We search 13 crystals of space group Pmmm for a maximum atomic spin moment of 7.12 μB. The tolerance is 0.10 μB. Candidates are calculated one at a time with PBE+U in VASP.

For each candidate, earlier calculations provide the volume per atom. These values are collected below.

| candidate | volume per atom (Å³) |
|---|---|
| Gd3Pd4As4 | 20.13 |
| Ba2YMn3O7 | 14.60 |
| Sr2ScMn3O7 | 13.35 |
| Sr2LaMn3O7 | 14.50 |
| Ba2LaMn3O7 | 15.27 |
| Eu3Zn10Rh | 21.54 |
| Ba2ScMn3O7 | 14.03 |
| Eu2Al5Ag5 | 20.52 |
| GdYNi10 | 13.61 |
| Gd3Tl10Fe | 27.85 |
| Ba2LuMn3O7 | 14.32 |
| Ba2SrMn3O7 | 14.94 |
| Eu3Pd4As4 | 21.79 |

Among crystals of space group Pmmm, a larger volume per atom mostly goes with a larger maximum atomic spin moment. Earlier results show this. It guides which candidate to try next. The search begins with Gd3Pd4As4, which gives 6.92 μB. Below the target, so we move to a larger volume per atom. Eu2Al5Ag5 (20.52 Å³) yields 6.73 μB. The rule of thumb does not hold for Eu2Al5Ag5. Its result moved away from the target. Clearly, the volume per atom is not the only factor. We are below the target. We pick a crystal with a larger volume per atom. That is Eu3Pd4As4, with 21.79 Å³, and it gives 6.72 μB. This goes against the rule of thumb: Eu3Pd4As4 lies further from the target. The volume per atom alone does not decide the outcome. We go on. We are below the target. We pick a crystal with a larger volume per atom. That is Gd3Tl10Fe, with 27.85 Å³, and it gives 7.09 μB. This is the crystal we were looking for. Its result matches the target, 7.12 μB.